We look for a crystal among 13 crystals that contain nitrogen with a maximum zone-centre phonon frequency without LO shift of 584.1 cm⁻¹, to within 20.0 cm⁻¹. Each candidate is calculated separately, using RPBE in VASP.

Earlier calculations have already provided the mean nearest-neighbour distance of these candidates. They are listed here.

| candidate | structure | mean nearest-neighbour distance (Å) |
|---|---|---|
| GaN | NiAs type | 2.17 |
| Al3NiN | Pm-3m | 2.13 |
| MgSiSbN | P3m1 | 2.07 |
| TiN | rock salt | 2.14 |
| MgSiN2 | P3m1 | 1.80 |
| ZrN | rock salt | 2.31 |
| GaN | wurtzite | 1.98 |
| HfN | rock salt | 2.28 |
| AlBAsN | R3m | 1.81 |
| InN | rock salt | 2.37 |
| ScAlN2 | P4/mmm | 2.18 |
| NbN | rock salt | 2.22 |
| ScInN2 | R-3m | 2.31 |

To choose the next candidate, the workflow relies on earlier results for crystals that contain nitrogen: in these, a larger mean nearest-neighbour distance mostly comes with a lower maximum zone-centre phonon frequency without LO shift.

We start with GaN (NiAs type), which gives 558.6 cm⁻¹.

That is too low, so the next candidate has a smaller mean nearest-neighbour distance: TiN, with 2.14 Å. It gives 487.3 cm⁻¹.

With TiN, the value moved away from the target instead of toward it. The mean nearest-neighbour distance alone does not decide the outcome, and we continue. Since the value is too low, we pick MgSiSbN, whose mean nearest-neighbour distance is smaller at 2.07 Å. The calculation gives 834.4 cm⁻¹.

The linear estimate from the last two results is a mean nearest-neighbour distance of about 2.12 Å. We take Al3NiN, the nearest candidate left with 2.13 Å, and obtain 595.2 cm⁻¹.

This is the crystal the search was looking for.